We are looking for a crystal with a Debye temperature of 366 K, give or take 8 K, among 13 crystals that contain arsenic. Each candidate is calculated in turn with PET-OMat-S, using UPET 0.3.1. Below, for each candidate, is its mean atomic mass, which is known beforehand.

| candidate | structure | mean atomic mass (u) |
|---|---|---|
| Al4Sb3As | P3m1 | 68.5 |
| Al3Ga3In2As8 | C2 | 69.9 |
| AlGa4InAs5P | Cm | 68.9 |
| NiAs2O6 | P-31m | 33.8 |
| AlGa2As3 | P3m1 | 65.2 |
| Al3InSbAsP2 | Pmm2 | 56.8 |
| AlInTlAs3 | Cm | 95.2 |
| Zn2GeSnAs4 | Ama2 | 77.7 |
| Al3AsP2 | P-4m2 | 36.3 |
| AlGaAsN | Pm | 46.4 |
| Al3Sb2As | P3m1 | 66.6 |
| Ga6Sb3AsP2 | P31m | 76.7 |
| GaAs | zinc blende | 72.3 |

Previous results suggest that, for crystals that contain arsenic, the Debye temperature is mostly lower where the mean atomic mass is higher. Candidates are picked with this in mind.

A first run on Zn2GeSnAs4 returns a Debye temperature of 269 K. Too low. Moving to a lower mean atomic mass, we try Al3InSbAsP2 (56.8 u), which gives 341 K. The last two results, joined by a straight line, point to a mean atomic mass of about 49.5 u. Running AlGaAsN (46.4 u), the nearest remaining, gives 399 K. Left the search there after three runs. On present results and the search rule, the wanted mean atomic mass lies between 46.4 u and 56.8 u, but no candidate left untried comes within those bounds. The nearest miss was Al3InSbAsP2 at 341 K.